We have 11 crystals of four elements and want the one whose Young's modulus is 124 GPa, give or take 5 GPa. Using SevenNet-0 in SevenNet, we compute the Young's modulus candidate by candidate. Here is the mean nearest-neighbour distance for each candidate, taken from earlier calculations.

| candidate | structure | mean nearest-neighbour distance (Å) |
|---|---|---|
| Y2TaP3O | Immm | 2.42 |
| TiNbCrN3 | P3m1 | 2.12 |
| Ti5Pt5Si2Ge3 | R3m | 2.56 |
| Al2GaAg3Se6 | C2 | 2.50 |
| MnFeCoNi5 | Pmmm | 2.46 |
| MnFeCo5Pt | Pmmm | 2.47 |
| PdRu3SiGe3 | Pm | 2.46 |
| La2Ti3PdO10 | I-4m2 | 2.01 |
| MnCoNiPt | Pmm2 | 2.43 |
| KBa4Bi3O | I4/mcm | 2.98 |
| Co2Pd2Si3Ge | Pm | 2.33 |

For crystals of four elements, earlier results suggest a simple rule: a larger mean nearest-neighbour distance mostly means a lower Young's modulus. We follow it here.

First up is MnFeCoNi5, with a Young's modulus of 154 GPa. Since the result is above the target, we pick Ti5Pt5Si2Ge3, with a larger mean nearest-neighbour distance of 2.56 Å. Result: 59 GPa. By a linear estimate, the target should sit at a mean nearest-neighbour distance near 2.49 Å. So we try Al2GaAg3Se6, whose mean nearest-neighbour distance of 2.50 Å is closest, and obtain 39 GPa. The result for Al2GaAg3Se6 moved away from the target, against the rule of thumb, so the mean nearest-neighbour distance is not all that counts. We carry on with the search. Since the result is below the target, we pick MnFeCo5Pt, with a smaller mean nearest-neighbour distance of 2.47 Å. Result: 127 GPa. That is within the tolerance, so the search is over.